## Search among crystals that contain vanadium for a given elastic constant C12

Using SevenNet-0 in SevenNet, candidates from 13 crystals that contain vanadium are calculated one after another until one has an elastic constant C12 of 267.42 GPa, within 7.00 GPa. Candidates and their formation energy, known from earlier calculations:

| candidate | formation energy (eV/atom) |
|---|---|
| VNi4Si10 (R-3m) | -0.33 |
| Ta2VN3 (P-6) | -0.90 |
| VAg3 (Cu3Au type) | 0.28 |
| Hf2V (P-6m2) | 0.24 |
| VZn3 (Cu3Au type) | -0.04 |
| Ti2V (P-6m2) | 0.09 |
| V3Ga3N8 (P-6) | -0.46 |
| Ta3V7Ge6 (P-62m) | -0.38 |
| HfVN2 (P4/mmm) | -1.31 |
| Hf3V2N5 (R-3m) | -1.45 |
| VCr2Sn (Heusler) | 0.10 |
| Nb2VCN2 (P-3m1) | -0.80 |
| Ti2V2Mn2FeCo (P4mm) | -0.33 |

Earlier results show a pattern for crystals that contain vanadium. Those with a higher formation energy mostly have a lower elastic constant C12, which guides the next pick.

VAg3 is run first and yields 95.10 GPa. Too low, so next is Ta2VN3, with its lower formation energy (-0.90 eV/atom). It comes out at 235.21 GPa. Joining the last two results by a straight line points to a formation energy of about -1.17 eV/atom. Among the rest, HfVN2, at -1.31 eV/atom, is closest. Its result is 282.38 GPa. After three runs, the search stops without a result. The results so far and the rule behind the search put the formation energy of the wanted crystal between -1.31 eV/atom and -0.90 eV/atom. No untried candidate lies in that range. The closest result was HfVN2, with 282.38 GPa.